### Locating a target Debye temperature among crystals that contain palladium

Suppose we need a crystal with a Debye temperature of 332.8 K, within 9.0 K, from a set of 14 crystals that contain palladium. Calculations with MACE-MPA-0 in MACE are done for one candidate after another.

We begin from the mean nearest-neighbour distance of each candidate, known from earlier calculations and shown in the table below.

| candidate | mean nearest-neighbour distance (Å) |
|---|---|
| Co2NiPd (P2_1/m) | 2.501 |
| CuPdSn2 (P-3m1) | 2.695 |
| MnPd3 (Cu3Au type) | 2.792 |
| Co5Pd2 (C2/m) | 2.483 |
| HfPd (CsCl type) | 2.881 |
| NiPd (WC type) | 2.632 |
| Co11Pd3 (P3m1) | 2.474 |
| Ni2PdPtGe4 (Pm) | 2.421 |
| PdRh7Mo (Imm2) | 2.674 |
| Th3HfPd12 (P-3m1) | 2.885 |
| FeNiCuPd (Pmm2) | 2.578 |
| Ti2CoPdSi4 (Pm) | 2.363 |
| SrPd3Pt2 (Cmmm) | 2.784 |
| FeCoPd (P3m1) | 2.512 |

For crystals that contain palladium, a larger mean nearest-neighbour distance mostly goes with a lower Debye temperature, as earlier results show. We use this to choose among the candidates.

1. For CuPdSn2, the first candidate, the result is 200.4 K.
2. The result is too low. Following the rule of thumb, we pick Ni2PdPtGe4, which has a smaller mean nearest-neighbour distance of 2.421 Å, and obtain 292.8 K.
3. The value lies below the target, so the next candidate should have a smaller mean nearest-neighbour distance. We choose Ti2CoPdSi4 (2.363 Å) and obtain 408.2 K.

Here the search comes to an end without success. According to the guiding rule and the values computed so far, the wanted crystal should have a mean nearest-neighbour distance from 2.363 Å to 2.421 Å, but no untried candidate lies in that range. The nearest result was that of Ni2PdPtGe4, 292.8 K.